At what strain along [001] under uniaxial stress does the volume per atom of AlIn2SbAs2 (Imm2) come to 28.18 Å³, within 0.01 Å³? This is answered by calculations with PBEsol, carried out in VASP 6.6.1. Within this data set, results can only be looked up at -3, -2, -1 and 0 %.

Starting at −1 %, the calculation gives 28.35 Å³.

The value so far is too high. Since stretching a crystal usually gives it more volume, the next run uses −2 %, which gives 28.26 Å³.

Following a straight line through the two most recent runs, the target would be met at roughly −2.9 %. At −3 %, the nearest setting, the result is 28.18 Å³.

This is within the tolerance, and the search ends after three runs.